A target formation energy among crystals that contain aluminium

To find which of 10 crystals that contain aluminium reaches a formation energy of -0.192 eV/atom within 0.030 eV/atom, the candidates are calculated one by one with LDA in GPAW 26.7.0. The mean atomic mass is already known for every candidate and is listed below.

```
candidate     structure  mean atomic mass (u)
Al3GaSb3As          R3m                    74
AlGa2AsP2         I-4m2                    51
Li2AlPd           F-43m                    37
Al3Ga3Sb4As2       C222                    77
Al2Ga3In3Sb8         Cm                    99
Sr2NbAlO6         Fm-3m                    39
Al2NiCu           P-6m2                    44
AlGaPN             P3m1                    35
Al4SeS3            P3m1                    35
LiAlPbBi2          Pmmm                   132
```

As earlier results for crystals that contain aluminium show, those with a higher mean atomic mass tend to have a higher formation energy, which serves as a guide in choosing candidates.

With Li2AlPd as the first candidate, the result is -0.547 eV/atom.

The result is too low, so the next candidate should have a higher mean atomic mass: AlGa2AsP2, at 51 u, which gives -0.428 eV/atom.

Drawing a straight line through the last two results places the target near a mean atomic mass of 79 u. The closest remaining candidate is Al3Ga3Sb4As2, with 77 u, which yields -0.203 eV/atom.

This crystal is therefore the one that was sought.